### Screening crystals that contain carbon for a target effective electron mass

Which of 13 crystals that contain carbon has an effective electron mass within 0.050 mₑ of 0.236 mₑ? Candidates are calculated one by one with GLLB-SC in GPAW. The calculations use geometries relaxed earlier with PBE.

The band gap of each candidate is known from earlier calculations and is listed below.

| candidate | band gap (eV) |
|---|---|
| GeSiC2 (P-4m2) | 2.6 |
| HfSi5C6 (P3m1) | 1.9 |
| CaCN2 (R-3m) | 6.6 |
| Si3Ge3SnC (Cm) | 0.5 |
| KCaCO3F (P-6m2) | 8.7 |
| SiSn3C4 (P-43m) | 2.4 |
| HfSi4C5 (Cm) | 2.4 |
| MgCdC2O6 (R-3) | 6.2 |
| MgCO3 (R-3c) | 8.5 |
| SiGePb2C4 (P3m1) | 0.5 |
| KCdCO3F (P-6m2) | 4.2 |
| Si7PbC8 (P3m1) | 0.6 |
| ZnCO3 (R-3c) | 6.2 |

In earlier results for crystals that contain carbon, the band gap and the effective electron mass mostly rise together: a larger band gap comes with a larger effective electron mass. This is used to select candidates.

The first calculation, for KCaCO3F, yields an effective electron mass of 0.648 mₑ. To bring the value down, ZnCO3 is calculated next, with a smaller band gap of 6.2 eV. It yields 0.720 mₑ. Contrary to the expected trend, ZnCO3 moved the value away from the target. The band gap is therefore not the only factor, and the search goes on. To bring the value down, GeSiC2 is calculated next, with a smaller band gap of 2.6 eV. It yields 0.313 mₑ. On a linear estimate, the target corresponds to a band gap of about 1.9 eV. Among the candidates not yet tried, HfSi5C6 is closest with 1.9 eV. Its result is 1.563 mₑ. For HfSi5C6, the result departs from the rule of thumb and moves away from the target. Factors besides band gap play a role here. The search proceeds. Since the value is above the target, a crystal with a smaller band gap is chosen next. This is Si3Ge3SnC (0.5 eV), which gives 0.254 mₑ. This crystal is the one that was looked for, and the search ends here.